Task: among 17 point defects in crystals that contain aluminium, find one with a defect formation energy of 5.6 eV, within 0.3 eV. The defect formation energy is calculated one candidate at a time with PBEsol in VASP. Candidates and their outward shift of the neighbours, from earlier calculations:

```
candidate   crystal structure                                                                                     defect  mean outward shift of neighbours (Å)
Al3InAsN3                P3m1  As-on-N antisite (next to 1 Al), +3% biaxial strain in the (0001) plane, cell of 32 atoms                                  0.79
MnAlCu2               Heusler                                                        Cu-on-Mn antisite, cell of 32 atoms                                 -0.01
AlFe3N4                   R3m                                                 Fe vacancy (site 1 of 3), cell of 31 atoms                                  0.11
TiAl                  WC type                                                               Al vacancy, cell of 35 atoms                                  0.01
Al5Co                    P2/m                                      Al vacancy (next to 10 Al and 2 Co), cell of 35 atoms                                 -0.14
AlGa3P4                 P-43m                                                                P vacancy, cell of 31 atoms                                 -0.21
ScAlInN3                 P3m1                                                        Al-on-In antisite, cell of 24 atoms                                 -0.12
AlIn3SbN3                Pmm2                                                        Al-on-Sb antisite, cell of 32 atoms                                 -0.08
AlGaSbP                   R3m                                                         Al-on-P antisite, cell of 28 atoms                                  0.07
Al2Ga2SiO8               C2/m                                                               Al vacancy, cell of 25 atoms                                  0.16
LiAlBr4                  Cmmm                                                               Al vacancy, cell of 47 atoms                                  0.03
Zn2Al3GaO8                 Cm                                                 Zn vacancy (site 1 of 2), cell of 27 atoms                                  0.10
Al2CoRu               Heusler                                                        Al-on-Co antisite, cell of 32 atoms                                  0.11
Al4GaAs2P3                R3m                                 P-on-As antisite (next to 1 Al and 3 Ga), cell of 30 atoms                                 -0.06
AlGa4As4P                 R3m                                           P-on-As antisite (site 4 of 4), cell of 30 atoms                                 -0.07
Al2PN                    P3m1                                                          N-on-P antisite, cell of 36 atoms                                 -0.30
Zr2AlC               P6_3/mmc                                                        Zr-on-Al antisite, cell of 32 atoms                                  0.01
```

In earlier results on point defects in crystals that contain aluminium, outward shifts of the neighbours and defect formation energies mostly rise together: a larger outward shift of the neighbours, a higher defect formation energy. That guides the choice. To begin, the Cu-on-Mn antisite in MnAlCu2 was calculated. It gives 0.0 eV. Too low. A crystal with a larger outward shift of the neighbours comes next: the Al vacancy in Al2Ga2SiO8, at 0.16 Å. It gives 12.6 eV. Linear estimate from the last two results: an outward shift of the neighbours near 0.07 Å. Of the remaining candidates, the Al-on-P antisite in AlGaSbP, at 0.07 Å, comes nearest. Result: 2.0 eV. Joining the last two results by a straight line points to an outward shift of the neighbours of roughly 0.10 Å. The Zn vacancy in Zn2Al3GaO8 lies nearest with 0.10 Å and yields 5.8 eV. Done in four runs: this crystal is the one that was looked for.